Runs with PET-OMat-S in UPET search for the biaxial strain in the (10-10) plane that brings the density of Nb3CrS6 (P6_322) to 4.92 g/cm³, within 0.01 g/cm³. At 0, +0.5, +1 and +1.5 % a run is possible, and at no other setting.

A first calculation at 0 % returns 4.99 g/cm³.

The value so far is too high. Since stretching a crystal usually lowers its density, the next setting is +1 %. It gives 4.92 g/cm³.

Close enough to 4.92 g/cm³. The search stops after two runs.